This search looks through 14 crystals of space group R3m for a minimum direct gap of 0.850 eV, within 0.100 eV. I ran r2SCAN+rVV10 calculations in VASP 6.6.1 for one candidate after another. I took the structures from an earlier relaxation at the r2SCAN level. I list the candidates with their mean atomic mass, which was available before the search.

```
candidate,mean atomic mass (u)
SrZrO2,52.7
Zn4PbTe4Se,105.8
ZnS,48.7
MgZnTe2,86.2
GeSnTeSe,99.5
CsClO3,43.3
MgZnS2,38.5
CaZrNi2Sb2,82.0
Al7As6P,47.8
AlInAs2,72.9
Cd2TeSe,107.8
MgZnSe2,61.9
In7As6P,91.7
AlGa2InSb4,96.0
```

Earlier results for crystals of space group R3m show that those with a higher mean atomic mass mostly have a smaller minimum direct gap. I use this to guide the choice.

I began with MgZnS2, whose minimum direct gap I calculated as 2.990 eV.

The result is above the target. Next came AlInAs2, with a higher mean atomic mass of 72.9 u, which gave 1.036 eV.

Linear estimate: mean atomic mass of about 76.2 u. Nearest remaining candidate: CaZrNi2Sb2, 82.0 u. Result: 0.866 eV.

This crystal is the one I was looking for.